At which thickness of a film with (001) faces does the density of states near the Fermi level of WSi2 (I4/mmm) come to 1.09 states/eV per atom, within 0.04 states/eV per atom? This was determined from optB88-vdW calculations in CP2K 2026.2. Prior to these calculations, all structures were relaxed with PBEsol. Within this study, runs can be made at 3.9, 7.8, 11.7 and 15.6 Å and at no other setting.

Our initial setting of 7.8 Å gives 0.58 states/eV per atom. This is too low. Since one run does not show which direction to take, a second run was made at 15.6 Å, giving 0.36 states/eV per atom. The last step went the wrong way, so the next run was made on the other side, at 3.9 Å. It gives 1.08 states/eV per atom. This lies within the tolerance, and the search for 1.09 states/eV per atom ended after three runs.